The question is simple to state: what biaxial strain in the (0001) plane gives GaIn4As2P3 (R3m) a strain normal to the plane of -0.923 %, to within 0.100 %? Calculations with PBE+D3 in SIESTA 5.4.2 provide the answer. For this question, I am limited to -2.4, -1.2, +1.2 and +2.4 %.

At +2.4 % the calculation gives -1.365 %.

My result is too low at this point. Since a crystal that is stretched in a plane usually gets thinner across it, the next setting should be +1.2 %. It gives -0.677 %. No setting meets the tolerance. The target of -0.923 % lies between the results for +1.2 % and +2.4 %, which are neighbours, but neither is close enough. The closest is +1.2 %, with -0.677 %. A straight line between the two results reaches the target at about +1.6 %.